The question is at which thickness of a film with (110) faces the electron affinity of HgTe (zinc blende) reaches 3.67 eV, to within 0.04 eV. Calculations with the unnamed plane-wave code at the r2SCAN level are used to answer it. Calculations are, however, available only at 4.6, 6.9, 9.2 and 11.5 Å, so the answer must be drawn from these settings alone.

A first calculation at 9.2 Å produces 4.15 eV. The result lies above the target, but one run cannot indicate the direction to move. A second run at 6.9 Å gives 4.08 eV. The direction was correct and the distance insufficient. A run at 4.6 Å, further along, gives 3.65 eV. With the target met to within the tolerance, nothing further is required.